The volume per atom of SiSn (Imm2) as a function of strain along [100] under uniaxial stress, with a search for a target value

The question is which strain along [100] under uniaxial stress brings the volume per atom of SiSn (Imm2) to 27.00 Å³ within 0.03 Å³. I calculate this with PBEsol in VASP 6.6.1. I can give results for -2, -1, 0, +1 and +2 % only, since these are the settings at which runs are possible.

The first run, at -1 %, gives 26.71 Å³. Because stretching a crystal usually gives it more volume and the current value is too low, the next setting to try is +1 %. It gives 27.00 Å³. This falls within the tolerance, so I ended the search.